Calculations with r2SCAN, performed in the unnamed code, are used to find the strain along [0001] under uniaxial stress at which InBP2 (P3m1) has a volume per atom of 18.372 Å³, allowing a deviation of 0.010 Å³. Calculations are available only at the settings 0, +1, +2 and +3 %.

The search begins at 0 %, where the result is 18.172 Å³.

It is established that stretching a crystal usually gives it more volume. Since the value so far is too low, the search moved to +2 %, where the calculation gave 18.366 Å³.

This is close enough to the target of 18.372 Å³, and the search stops.